## The minimum direct gap across crystals of space group P1 and the crystal closest to a target

Which of these 13 crystals of space group P1 has a minimum direct gap of 1.56 eV, within 0.30 eV? We calculate the minimum direct gap one candidate at a time with GLLB-SC in GPAW 26.7.0. Structure relaxation was done first, with PBEsol, and the values here build on those structures.

Here is the mean atomic mass of every candidate, which we know beforehand.

```
candidate       mean atomic mass (u)
Mg3ZnSi4As8                       53
Mg3ZnSi4N8                        23
ScAlGa4In2Se12                    76
Hf2Sn2SeS7                        75
ZrHf2Si3N8                        46
BaPb2As2O8                        64
Na6AsPSe4S4                       43
Mg4Hf2SiGeN8                      42
GePbSeS3                          76
ZrHf3O8                           63
SiO2                              20
Si10Ge5Sn                         48
TiSi2GeN4O2                       26
```

Among crystals of space group P1, a higher mean atomic mass has mostly gone with a smaller minimum direct gap in earlier results. That guides which candidate we try.

The first candidate is ZrHf2Si3N8, and its minimum direct gap comes out as 4.80 eV.

Too high, which points to a higher mean atomic mass. BaPb2As2O8, at 64 u, gives 5.80 eV.

BaPb2As2O8 broke the pattern and moved away from the target. Mean atomic mass is only a guide, and we continue the search. Since that is too high, we choose ScAlGa4In2Se12, with a higher mean atomic mass of 76 u, and obtain 1.49 eV.

The search stops with this crystal, since it is the one we were looking for.